The question addressed here is at which pressure the lattice parameter c of Si2Ge3Sn (P3m1) reaches 9.870 Å, within 0.007 Å. It is answered by PBEsol calculations in GPAW 26.7.0. Runs can be performed at 0, 1, 2 and 3 GPa and at no other settings.

The first run, at 0 GPa, gives 9.969 Å. The current value is too high. It is known that pressure usually shortens the lattice parameters. The search therefore moves to 2 GPa, which yields 9.886 Å.

The value moved towards the target but not far enough. Continuing in the same direction, the run at 3 GPa gives 9.849 Å. Between 2 GPa and 3 GPa, two neighbouring settings, the result passes through the target value of 9.870 Å, yet neither setting gives a result within the tolerance. 2 GPa is the closer of the two, with 9.886 Å. By linear interpolation, the target would be reached at about 2.4 GPa.